Among 10 films that contain palladium, one with a surface energy of 2.07 J/m² is sought. The tolerance is 0.06 J/m². Calculations use PET-OMAD-S in UPET 0.3.1 and cover one candidate per run. Input data: the mean nearest-neighbour distance of each candidate, from earlier calculations.

```
candidate      crystal structure    film  mean nearest-neighbour distance (Å)
CaPd2Si2(100)             I4/mmm   4.2 Å                               2.4634
BaPd2As2(100)             I4/mmm   6.8 Å                               2.6530
PdPt(11-20)                 R-3m   9.6 Å                               2.6648
LaAl2Pd2(100)             P4/nmm   6.6 Å                               2.6191
Pd4Se(001)               P-42_1c   5.6 Å                               2.3801
Au3Pd(111)            Cu3Au type   4.7 Å                               2.7886
Ti3Pd5(110)               P4/mmm  11.7 Å                               2.5951
PdPtSi2(010)              Pmc2_1  12.0 Å                               2.3966
PdBi2(010)                  C2/m   8.7 Å                               2.7554
NbPdSi(001)                 Pnma  11.2 Å                               2.4920
```

The choice of candidates relies on earlier results for films that contain palladium. There, the surface energy mostly falls as the mean nearest-neighbour distance rises. Those with a larger mean nearest-neighbour distance mostly have a lower surface energy. The first calculation is for LaAl2Pd2(100). The result is 1.17 J/m². Too low. The next pick is PdPtSi2(010), whose mean nearest-neighbour distance is smaller, at 2.3966 Å. It gives 2.12 J/m². The tolerance is met. This crystal is the result of the search.